The problem is to find which of 13 crystals that contain niobium has a mean nearest-neighbour distance of 2.7152 Å, within 0.0300 Å. The mean nearest-neighbour distance is calculated with rev-vdW-DF2 in CP2K, for one candidate at a time. The table below gives the mean atomic mass of every candidate, which is known beforehand.

| candidate | structure | mean atomic mass (u) |
|---|---|---|
| Nb3ReSe4S4 | P3m1 | 75.8 |
| NbWSe4 | P-6m2 | 98.8 |
| NbMoSe2S2 | Cm | 68.5 |
| NbRe2 | I4/mmm | 155.1 |
| Ta3NbV2N3 | P1 | 86.6 |
| Nb3Ir | Pm-3n | 117.7 |
| Ti2NbN3 | Immm | 38.4 |
| NbO2 | CdI2 type | 41.6 |
| Nb4Se3S5 | P3m1 | 64.1 |
| NbRu | CsCl type | 97.0 |
| NbAlBi2Cl2 | P2/m | 101.5 |
| NbN | rock salt | 53.5 |
| Ba2YNbO6 | Fm-3m | 55.2 |

For crystals that contain niobium, earlier results indicate that the mean nearest-neighbour distance is mostly larger where the mean atomic mass is higher. The choice of candidate is guided accordingly.

The search starts at NbN, whose calculated mean nearest-neighbour distance is 2.2124 Å. Since the value is too low, the next candidate should have a higher mean atomic mass. We choose Nb3Ir (117.7 u), which gives 2.6537 Å. The result falls short of the target. We therefore turn to NbRe2, whose mean atomic mass is higher at 155.1 u, and obtain 2.7346 Å. The result matches the target of 2.7152 Å within the tolerance, so this is the crystal we were looking for.